Calculations with PBEsol in Quantum ESPRESSO are used to determine the biaxial strain in the (0001) plane at which the minimum direct gap of Sc4Al3N7 (R-3m) equals 1.453 eV, within 0.020 eV. Runs can be performed at -4.5, -3, -1.5 and 0 %, and at no other setting.

At 0 %, the first run yields 1.590 eV. The first run used the extreme setting at one end of the available range, and its value was already too high. Only settings on one side of it could therefore bring the value down, and the next run used -1.5 %, which gave 1.450 eV. This is within the tolerance, and the search was stopped after two runs. An interpolation between runs places exactly 1.453 eV at about -1.47 %.